# Biaxial strain in the (010) plane as a handle on the band gap of CO2 (Ima2)

For CO2 (Ima2), we want the biaxial strain in the (010) plane that gives a band gap of 7.21 eV within 0.02 eV. Calculations with PBEsol in GPAW settle this. Keep in mind that runs can be done only at -2, -1, 0, +1 and +2 %.

At -1 %, the first result is 7.16 eV. We are below the target and cannot yet tell which way to move, so we run at 0 %. The result is 7.06 eV. Since the last step went the wrong way, we try -2 % on the opposite side. It gives 7.21 eV. This meets the target of 7.21 eV within the tolerance, so no further runs are needed. In total the search took three runs.